For Zr3Hf5N8 (Cm), the density is to be brought to 11.530 g/cm³ within 0.009 g/cm³ by choosing the strain along [010] under uniaxial stress. Runs use PET-OMAD-S in UPET. Calculations are limited to -3, -2, -1 and 0 %.

At 0 %, the first calculation gives 11.514 g/cm³.

So far the result is too low. It is known that stretching a crystal usually lowers its density. The search therefore moves to -1 %, which gives 11.559 g/cm³.

No available setting reaches 11.530 g/cm³ within the tolerance. The target sits between the neighbouring settings -1 % and 0 %, and a straight line between their results meets it at about -0.4 %. The nearer of the two is 0 %, which gives 11.514 g/cm³.